At which pressure does the change in volume per atom of Zn (hcp) reach -7.01 %, within 0.20 %? I answer this question with PBEsol calculations in Quantum ESPRESSO 7.5. I can only run the calculation at the following settings: 2, 4, 6 and 8 GPa.

The first run, at 6 GPa, gives -5.44 %. The value so far is too high, but I do not yet know which way to go. A second run at 2 GPa gives -2.05 %. A straight line through the last two runs reaches the target at about 7.9 GPa. The nearest setting available is 8 GPa, which gives -6.90 %. That is close enough to the target of -7.01 %, and I stop after three runs.